Which of 13 crystals that contain iodine had a band gap of 0.812 eV, within 0.100 eV? The band gap was calculated for one candidate at a time with PBEsol in Quantum ESPRESSO 7.5. The formation energy of the candidates had been calculated before, and the values appear in the table below.

```
candidate             formation energy (eV/atom)
KNaI2 (R-3m)                              -1.517
LiI (rock salt)                           -1.392
Cs2SI3Br3 (R3m)                           -0.952
BaZrPI (R3m)                              -1.178
Ca6As2IBr3Cl2 (Pmm2)                      -1.893
RbLi3I4 (Pm-3m)                           -1.291
Cu6I3BrF2 (P31m)                          -0.359
Co2PI (R-3m)                              -0.178
SrLi4Se2I2 (P4/mmm)                       -1.375
RbBaI3 (Pnma)                             -1.877
NaAsPI (P4mm)                             -0.209
CsRb2I3 (P-3m1)                           -1.653
SrIF (P6_3/mmc)                           -2.921
```

For crystals that contain iodine, earlier results suggested that a higher formation energy usually meant a smaller band gap, so the search followed that lead. Cu6I3BrF2 was calculated first. Its band gap came to 0.000 eV. The result fell short, so a crystal with a lower formation energy came next. Cs2SI3Br3, at -0.952 eV/atom, gave 0.795 eV. With that result, the search had found its crystal after two runs.